**Picking one of the crystals that contain oxygen by its refractive index**

The question was which of 12 crystals that contain oxygen had a refractive index of 2.251, within 0.020. We calculated the refractive index one candidate at a time, with r2SCAN+D3(BJ)-ATM in the unnamed code. A prior relaxation with r2SCAN supplied the crystal structures.

Each candidate had a band gap from previous calculations. These values are listed below.

| candidate | structure | band gap (eV) |
|---|---|---|
| MgAl2O4 | R3m | 5.492 |
| HfSiO4 | I4_1md | 3.966 |
| SiGeO4 | I4_1md | 4.017 |
| K2TaNbO6 | Cm | 2.614 |
| ScNbO4 | I4_1/a | 3.843 |
| YScNb2O8 | I-4 | 3.974 |
| ThTi2O6 | C2/m | 3.438 |
| MgAlGaO4 | Cm | 3.983 |
| ThZrTiO6 | Cm | 3.691 |
| SiO2 | rutile | 6.528 |
| ThZr2O6 | C2/m | 5.019 |
| ScZnGaO4 | R3m | 2.937 |

For crystals that contain oxygen, earlier data linked band gap and refractive index. A larger band gap mostly came with a lower refractive index. That guided which candidate we tried.

The first candidate was SiO2. Its refractive index came out as 1.804.

That was too low. So a crystal with a smaller band gap came next: YScNb2O8, with 3.974 eV. It gave 2.191.

A linear estimate placed the target at a band gap of about 3.578 eV. Among the remaining crystals, ThZrTiO6 was closest at 3.691 eV. It came out at 2.140.

Against the rule of thumb, ThZrTiO6 took us further from the target. Clearly band gap was not the only factor. The search continued. To bring the value up, the next candidate has a smaller band gap: ThTi2O6 (3.438 eV). The result is 2.248.

That was within the tolerance, so this crystal was the one sought. No more crystals were tried.